For Na2Ge2Se5 (Cmcm), we look for the strain along [010] under uniaxial stress that brings the band gap to 1.944 eV, allowing a tolerance of 0.007 eV. Each run is an r2SCAN calculation in VASP. The crystal structures were not relaxed with the same method. That step had already been done with PBEsol. Only the following settings can be computed: -2.4, -1.6, -0.8 and 0 %.

A first run at 0 % gives a value of 1.957 eV. Too high at the first, end-of-range setting. That leaves settings on one side only. The next, -1.6 %, gives 1.897 eV. The target lies between the results at -1.6 % and 0 %, so we try -0.8 %, which lies between them. It gives 1.923 eV. The search ends without a matching setting. The settings -0.8 % and 0 % are neighbours, and the target of 1.944 eV lies between their results, but neither result falls within the tolerance. The closer of the two is 0 %, with 1.957 eV. A straight line between the two results would reach the target at about -0.31 %.